# Matching a target band gap within sheets that contain bromine

The search looks among 11 sheets that contain bromine for one with a band gap of 2.3 eV, to within 0.2 eV. Candidates are calculated one after the other with r2SCAN+D3(BJ) in VASP 6.6.1.

For each candidate, the mean nearest-neighbour distance is already known from earlier calculations:

```
candidate	form	mean nearest-neighbour distance (Å)
SbBr3	single layer	2.5924
CdBr2	3 layers	2.7878
NbS2Br2	single layer	2.3895
Ag2IBr	3 layers	2.7731
ZrBrN	3 layers	2.3464
Mg4I5Br3	single layer	2.7808
ZnCdBr2Cl2	2 layers	2.5532
La2CIBrN	single layer	2.2944
WAsBr	3 layers	2.5718
Lu2CIBrN	single layer	2.1467
Cd3Br4Cl2	2 layers	2.7104
```

Earlier results for sheets that contain bromine show that those with a larger mean nearest-neighbour distance mostly have a larger band gap. This guides the choice of the next candidate.

Starting with La2CIBrN, the band gap comes out at 0.0 eV. To bring the value up, a crystal with a larger mean nearest-neighbour distance is chosen: SbBr3, at 2.5924 Å. It gives 3.3 eV. A straight line through the last two results puts the target at a mean nearest-neighbour distance of about 2.5021 Å. Among the crystals left, ZnCdBr2Cl2 comes nearest, at 2.5532 Å, and gives 4.0 eV. The result for ZnCdBr2Cl2 does not follow the rule of thumb and lies further from the target. Other factors besides the mean nearest-neighbour distance play a part, and the search goes on. Since the value is too high, the search turns to a smaller mean nearest-neighbour distance, choosing ZrBrN (2.3464 Å). It gives 2.2 eV. This crystal is the one that was looked for, so the search ends after four runs.